Which pressure gives TiPtSe4 (P2/m) the wanted lattice parameter a

At which pressure does TiPtSe4 (P2/m) have a lattice parameter a of 5.53 Å, within 0.03 Å? The calculations below, done with r2SCAN+D3(BJ) in GPAW 26.7.0, answer this. Runs are possible only at 0, 2, 4 and 8 GPa.

At 0 GPa, the first run gives 5.90 Å. The value so far is too high. Since pressure usually shortens the lattice parameters, the next run was 4 GPa, which gave 5.54 Å. The result is within the tolerance. The search is finished after two runs.